**The shear strain between [100] and [010] at which WMoO6 (P2_1) has the wanted volume per atom**

The question is which shear strain between [100] and [010] gives WMoO6 (P2_1) a volume per atom of 13.805 Å³, to within 0.001 Å³. I answered it with PBEsol calculations in VASP 6.6.1. Runs are only available at 0, +1.12, +2.25 and +3.38 %.

The first run, at 0 %, gives 13.943 Å³.

The value from the first run, at the edge of the available settings, is too high. That leaves one direction only, and +2.25 % gives 13.807 Å³.

That moved the right way but too little. At +3.38 % I get 13.805 Å³.

This is within the tolerance, and the search is done.